# Crystals that contain hafnium: screening for a target maximum zone-centre phonon frequency without LO shift

Target for this search: a maximum zone-centre phonon frequency without LO shift of 373 cm⁻¹, within 20 cm⁻¹, among 11 crystals that contain hafnium. The candidates are calculated one by one with MACE-MPA-0 in MACE. The following table gives the known mean atomic mass of each candidate.

| candidate | structure | mean atomic mass (u) |
|---|---|---|
| HfSiC2 | R3m | 57.6 |
| Zr5HfN6 | C2/m | 59.9 |
| Hf6AlSiC4 | P-6m2 | 97.8 |
| Hf2TiWC4 | C2/m | 79.6 |
| Hf3NbO8 | I-42m | 63.0 |
| HfNbGe2O6 | P4/mmm | 51.3 |
| KScHf2O6 | C2/m | 53.7 |
| ZrHfGe2O8 | I-4m2 | 45.2 |
| HfAl2PbO6 | P4/mmm | 53.6 |
| HfNiSi2 | Pmn2_1 | 73.3 |
| Hf3Co3Si2Ge | P-6 | 93.5 |

Among crystals that contain hafnium, a higher mean atomic mass has in earlier results mostly gone with a lower maximum zone-centre phonon frequency without LO shift, and the selection is made accordingly. For Hf3NbO8, the first candidate, the calculation gave 657 cm⁻¹. The result exceeds the target. The next candidate is therefore Hf3Co3Si2Ge, whose mean atomic mass is higher at 93.5 u. Its result was 389 cm⁻¹. This identifies the crystal in question, and no further candidates were examined.